Adjustment of the maximum zone-centre phonon frequency without LO shift of GaS (single layer) by variation of the biaxial strain in its plane

For GaS (single layer), the biaxial strain in its plane is to be found at which the maximum zone-centre phonon frequency without LO shift comes to 341 cm⁻¹, with a tolerance of 2 cm⁻¹. The runs are done with r2SCAN in GPAW. The runs are restricted to 0, +1.2, +2.4 and +4.8 %.

A first run at 0 % gives 374 cm⁻¹. Too high a value was returned by the first run, made at an extreme setting. This left settings on a single side, of which +2.4 % was taken next. It gave 357 cm⁻¹. The linear estimate from the last two runs is about +4.7 %. At +4.8 %, the closest setting available, 340 cm⁻¹ is obtained. Since the tolerance is satisfied, the search stops at this point, after three runs.